This section determines the share of Ge replaced by As at which the bulk modulus of Ge (Pm-3m) reaches 68.9 GPa, within 0.5 GPa. The answer is obtained from PBE calculations in GPAW 26.7.0. The available runs are restricted to the settings 0, 50, 75 and 100 %.

At 50 %, the first run yields 73.9 GPa.

The value is too high, but one run alone does not indicate the direction of change, so a second run follows at 0 %, giving 69.2 GPa. With this result the target of 68.9 GPa is met within the tolerance, and the search ends.